This search seeks the biaxial strain in the plane normal to [001] for which CsPbCl3 (cubic perovskite) has a band gap of 1.37 eV, with a tolerance of 0.02 eV. Each run is a PBEsol calculation performed in the unnamed code. Within this study, a crystal can be evaluated at -3, -2.4, -1.8, -1.2, -0.6 and 0 % only.

The search begins at -1.8 %, where the result is 1.56 eV. This is above the target, and a single run does not show in which direction to move. A second run is therefore made at -3 %, giving 1.36 eV. With this result inside the tolerance, the search is complete after two runs.